The mean nearest-neighbour distance of Ba2TiTaO6 (Fm-3m) depends on the pressure. We look for the pressure that gives 2.162 Å, within 0.001 Å. For this we run PET-OMAD-S calculations in UPET. Settings in between cannot be run. The allowed settings are 0, 1.5, 3 and 4.5 GPa.

We begin with 0 GPa. This gives 2.182 Å. The result so far is too high. We know that pressure usually brings the atoms closer together. So the next run uses 1.5 GPa. It gives 2.176 Å.

The last two runs give a linear estimate of about 5.0 GPa. The nearest available setting is 4.5 GPa. There we get 2.162 Å. The tolerance is met. The search took three runs in total.